Selecting from crystals of two elements by effective electron mass

Of 11 crystals of two elements, one was sought with an effective electron mass of 0.209 mₑ, within 0.050 mₑ. The effective electron mass was calculated candidate by candidate, using SCAN in VASP 6.6.1. The calculations started from structures already relaxed with PBEsol.

The table below records the band gap of the candidates, taken from earlier calculations.

| candidate | structure | band gap (eV) |
|---|---|---|
| Al2O3 | C2/m | 5.38 |
| Si3N4 | P6_3/m | 4.95 |
| BaBr2 | Pnma | 4.74 |
| HfO2 | fluorite | 4.26 |
| Te2Se7 | P1 | 0.38 |
| HfO2 | Pca2_1 | 4.87 |
| Si5Ge3 | Cm | 0.76 |
| HfO2 | P2_1/c | 4.49 |
| BaCl2 | Pnma | 5.55 |
| Si5Sn3 | Cm | 0.41 |
| CdTe | zinc blende | 1.02 |

Guide for the choice: in earlier results for crystals of two elements, those with a larger band gap mostly also had a larger effective electron mass.

A first calculation on Te2Se7 gave an effective electron mass of 0.081 mₑ.

Too low, so a crystal with a larger band gap was taken next: Si5Ge3 (band gap 0.76 eV). It gave 0.262 mₑ.

From a straight line through the last two points, the target lay at a band gap of about 0.65 eV. Si5Sn3, at 0.41 eV, was the closest match left, and it gave 0.242 mₑ.

The value fell within the tolerance, so the search ended with this crystal.